# Selecting among crystals that contain nitrogen a crystal with a prescribed band gap

Using PBEsol in PySCF 2.15.1, the band gap is calculated for one candidate after another, in order to find which of 8 crystals that contain nitrogen reaches 3.2 eV within 0.1 eV. The structures entering these calculations were taken from an earlier relaxation with PBE.

Already known for all candidates is the mean atomic mass, listed in the table below.

```
candidate      structure  mean atomic mass (u)
HfN             wurtzite                    96
Si3N4              Fd-3m                    20
GaN             wurtzite                    42
InN             wurtzite                    64
Cu2IN              P-4m2                    67
YSc2InN4            Cmmm                    44
InN          zinc blende                    64
Sc2Al3In3N8         Cmm2                    39
```

The choice is guided by earlier results for crystals that contain nitrogen: where the mean atomic mass is higher, the band gap mostly takes a smaller value. The first candidate is InN (zinc blende), whose band gap comes out as 0.0 eV. To raise the result, the search moves to a lower mean atomic mass: Si3N4, with 20 u, gives 3.2 eV. The search is thus complete: this crystal meets the requirement within the tolerance.